At which shear strain between [001] and [110] does the band gap of KTaO3 (cubic perovskite) come to 2.055 eV, within 0.006 eV? I answered this with PBEsol calculations in the unnamed code. Runs can be done at 0, +1.8, +3.6 and +5.4 % and at no other setting.

The search began at 0 %, with a result of 2.135 eV. My first run used a setting at one end of the available range, and its value was already too high. That left only the settings on one side, so I ran +3.6 % next, which gave 2.056 eV. Since this lies within the tolerance, no further runs were needed. The search took two runs in total.